### Tuning the mean nearest-neighbour distance of LiMg (CsCl type) by thickness of a film with (110) faces

We determine the thickness of a film with (110) faces for which the mean nearest-neighbour distance of LiMg (CsCl type) comes to 2.936 Å, within 0.002 Å, by a sequence of calculations with PBEsol in VASP 6.6.1. At settings other than 4.8, 9.7, 14.5 and 19.4 Å, no runs could be done.

Starting at 4.8 Å, one obtains 3.034 Å. The value from the first run is too high, and that run used the extreme setting. Accordingly, the search continues on the one remaining side with 9.7 Å, which gives 2.953 Å. The change was in the right direction but insufficient, so the setting is moved further to 14.5 Å. This gives 2.936 Å. At 14.5 Å the value is 2.936 Å, which satisfies the target. In all, three runs were required.